Using r2SCAN+D3(BJ) in VASP 6.6.1, candidates from 9 crystals that contain aluminium are calculated in turn to find a formation energy of −0.8468 eV/atom, within 0.0200 eV/atom.

Known mean nearest-neighbour distance of the candidates, taken from earlier calculations:

| candidate | mean nearest-neighbour distance (Å) |
|---|---|
| AlIn7S8 (Cm) | 2.4704 |
| Al2SeS (P-3m1) | 2.3726 |
| Al6Se5S (Cm) | 2.4064 |
| AlSnTe3 (P-31m) | 2.7719 |
| Al4Ga2In2Te3Se5 (Pm) | 2.5058 |
| Al8Se7S (Pm) | 2.4157 |
| Al4Se3S (Cm) | 2.3902 |
| AlBN2 (Pmm2) | 1.5427 |
| NbAlF8 (Amm2) | 1.7627 |

For crystals that contain aluminium, earlier calculations found a higher formation energy mostly where the mean nearest-neighbour distance is larger. The next candidate is picked on that basis.

AlSnTe3 is calculated first and gives −0.2731 eV/atom.

Since the value is too high, Al4Ga2In2Te3Se5 is tried next for its smaller mean nearest-neighbour distance of 2.5058 Å. It gives −0.6031 eV/atom.

Linear estimate from the last two results: a mean nearest-neighbour distance of about 2.3093 Å. Next is Al2SeS (2.3726 Å), the closest left, with −0.9224 eV/atom.

A straight line through the last two results puts the target at a mean nearest-neighbour distance of about 2.4041 Å. Of those left, Al6Se5S comes nearest (2.4064 Å) and gives −0.8501 eV/atom.

Found after four runs: this crystal is within the tolerance of the target value.